### Search over biaxial strain in the (100) plane for a chosen mean nearest-neighbour distance of Ti2SiGe (Pmma)

For Ti2SiGe (Pmma), the biaxial strain in the (100) plane is varied until the mean nearest-neighbour distance reaches 2.5850 Å within 0.0020 Å. Each run is a PBEsol calculation in GPAW 26.7.0. No values are stored for settings other than 0, +1.5, +3 and +4.5 %.

At +3 %, the starting run gives 2.5954 Å. The value so far is too high. Since stretching a crystal usually moves its atoms apart, the next run uses +1.5 %, which gives 2.5852 Å. This is within the tolerance, so the search ends here.